## Choosing among crystals that contain oxygen to match a set refractive index

Which of 15 crystals that contain oxygen has a refractive index of 1.9, to within 0.1? Calculations with LDA in Quantum ESPRESSO 7.5, one candidate at a time, answer this. Before these calculations, all structures had been relaxed using PBE.

From previous calculations, the minimum direct gap of each candidate is as follows.

```
candidate         structure  minimum direct gap (eV)
BaTiO3                 Amm2                     2.83
YAuO2              P6_3/mmc                     2.67
RbBrO3                  R3m                     3.93
La2O3                 P-3m1                     3.84
SiO2                 rutile                     5.05
TiO2               P4_2/mnm                     1.77
LaYO3                  P3m1                     4.32
SiO2                 P3_121                     5.77
RbIO3                   R3m                     2.74
SrTiO3     cubic perovskite                     2.13
BaTiO3                 P4mm                     2.30
BaTiO3     cubic perovskite                     1.83
BaTiO3                  R3m                     3.01
KNO3                    R3m                     2.87
LiNbO2             P6_3/mmc                     1.60
```

Earlier results for crystals that contain oxygen show that those with a larger minimum direct gap mostly have a lower refractive index, which guides the choice. The search begins with BaTiO3 (Amm2), giving 2.4. Too high, then, so we look for a larger minimum direct gap and pick LaYO3 (4.32 eV). The result is 2.2. This is above the target, so we move to a crystal with a larger minimum direct gap, namely SiO2 (rutile) (5.05 eV), which gives 1.9. This crystal is the one sought, which ends the search after three runs.